# Tuning the strain normal to the plane of Co11Pd3 (P3m1) by biaxial strain in the (0001) plane

At which biaxial strain in the (0001) plane does the strain normal to the plane of Co11Pd3 (P3m1) reach 1.976 %, within 0.200 %? This was determined by EAM calculations in LAMMPS 22 Jul 2025. Results can be obtained at -2.4, -1.2, +1.2 and +2.4 %, but not at intermediate or further settings.

Starting at +1.2 %, the calculation returns −1.001 %. The result up to this point is too low. Given that a crystal that is stretched in a plane usually gets thinner across it, the setting −2.4 % is taken next, and it gives 2.065 %. This result is close enough to the target, within the stated tolerance, and the search ends at this point. Between the runs, interpolation gives about −2.30 % as the setting for precisely 1.976 %.